Calculations with SevenNet-l3i5+D3(BJ) in SevenNet are used, one candidate at a time, to find which of 13 crystals that contain sulfur reaches a Young's modulus of 59.2 GPa, allowing 3.0 GPa.

Earlier calculations have already provided the formation energy of every candidate, summarised in the table that follows.

| candidate | structure | formation energy (eV/atom) |
|---|---|---|
| Cs2SI3Br3 | R3m | -1.0451 |
| Ti2SN2 | Cmc2_1 | -1.2782 |
| AuAsP2S7 | C2 | -0.1693 |
| Sr4Se3S | Pm-3m | -2.1567 |
| RbHf2AlS6 | P4/mmm | -1.3417 |
| S3Cl2 | P2_1/c | -0.2088 |
| TiSn2Se3S3 | P3m1 | -0.6940 |
| Sc2AlGaS6 | Cm | -1.4338 |
| Sn4SeS7 | P3m1 | -0.5126 |
| RbHf2AlS5O | Amm2 | -1.6373 |
| CdS | wurtzite | -0.6798 |
| Al2CS | R3m | -0.5141 |
| Hf3PtS8 | P2/m | -1.3515 |

Within crystals that contain sulfur, previous results suggest that a higher formation energy usually comes with a lower Young's modulus, so the formation energy serves as a guide.

1. The first candidate is CdS, with a calculated Young's modulus of 35.4 GPa.
2. That is too low, so a crystal with a lower formation energy is chosen next: Cs2SI3Br3, whose formation energy is -1.0451 eV/atom. It gives 8.3 GPa.
3. For Cs2SI3Br3 the result departed from the target against expectation, showing that the formation energy is only part of the picture. The search carries on from here. To bring the result up, a crystal with a lower formation energy is needed, and Sr4Se3S, with a formation energy of -2.1567 eV/atom, gives 61.7 GPa.

With this the result falls inside the tolerance, which identifies the crystal that was looked for.